Search across 10 crystals that contain hafnium. Target minimum direct gap: 2.291 eV ± 0.080 eV. Each candidate is run with HSE06+D3(BJ) in VASP. All structures were relaxed with r2SCAN+D3(BJ) before these calculations.

Available beforehand: mean atomic mass for every candidate.

```
candidate  structure  mean atomic mass (u)
HfSnS4         P-3m1                    71
HfS2            R-3m                    81
HfPtS4         P-3m1                    84
HfS2          P2_1/m                    81
HfSn3Se8       P-3m1                    97
HfS2           Fd-3m                    81
HfS2            Pa-3                    81
HfTeSe        P2_1/m                   128
ZrHf4S10        C2/m                    75
HfTeSe          C2/m                   128
```

Among crystals that contain hafnium, earlier results link a higher mean atomic mass to a smaller minimum direct gap in most cases. The search uses this to pick the next candidate.

Run 1, HfSn3Se8: 0.962 eV. This lies below the target. A crystal with a lower mean atomic mass is tried next: HfSnS4, at 71 u. The result is 2.556 eV. Line through the last two results: mean atomic mass ≈ 75 u. Nearest candidate left is ZrHf4S10 at 75 u. It gives 1.800 eV. After three runs, the search stops here. The trend in the results and the search rule place the wanted mean atomic mass between 71 u and 75 u, and no untried crystal has a value there. The nearest was HfSnS4's, at 2.556 eV.